This entry searches 16 crystals of space group Pmmm for one with a mean nearest-neighbour distance of 2.59 Å, within 0.03 Å. Candidates are calculated one by one with SevenNet-0 in SevenNet. Known mean atomic mass for each candidate:

| candidate | mean atomic mass (u) |
|---|---|
| Ti2Pb2P3F3 | 66 |
| MnNi5PdPt | 81 |
| HfNb3O8 | 49 |
| MnNiPtRu | 102 |
| TiGe3O8 | 33 |
| FeCoAuPd | 105 |
| Na3InO2 | 36 |
| NiAuPd4Sn2 | 115 |
| SrCaZrRuO6 | 42 |
| BaSrTiSnO6 | 49 |
| Fe2CoNi3Pt2 | 92 |
| ZrGe3O8 | 36 |
| Ni7Pd | 65 |
| TaVW2 | 150 |
| Fe2PdPt | 103 |
| HfGe3O8 | 44 |

The choice follows a trend seen in earlier results for crystals of space group Pmmm. There, a higher mean atomic mass mostly means a larger mean nearest-neighbour distance.

First candidate: TiGe3O8, with 1.91 Å. Too low, so the search moves to a higher mean atomic mass. NiAuPd4Sn2 has 115 u and gives 2.80 Å. Linear estimate: a mean atomic mass of about 96 u. Nearest remaining candidate: Fe2CoNi3Pt2, with 92 u. Result: 2.58 Å. That matches 2.59 Å. Search done after three runs.